**Finding the biaxial strain in the (010) plane that gives BaBiO3 (C2/m) a wanted in-plane stress**

The question here concerns BaBiO3 (C2/m): what biaxial strain in the (010) plane brings its in-plane stress to 2.28 GPa, give or take 0.50 GPa? Calculations with PBEsol, carried out in VASP 6.6.1, provide the answer. The settings available for the runs are limited to -2.4, -1.2, +1.2 and +2.4 %.

We begin at −2.4 %, where the calculation yields −5.74 GPa. The result up to this point is too low. It is known that more stretching needs more tensile stress, so the setting has to be shifted accordingly, and with −1.2 % the calculation gives −2.73 GPa.

A straight line through the last two runs reaches the target at about +0.8 %. The nearest available setting is +1.2 %, and there the result is 2.47 GPa. That is within the tolerance around the target of 2.28 GPa, which brings the search to an end.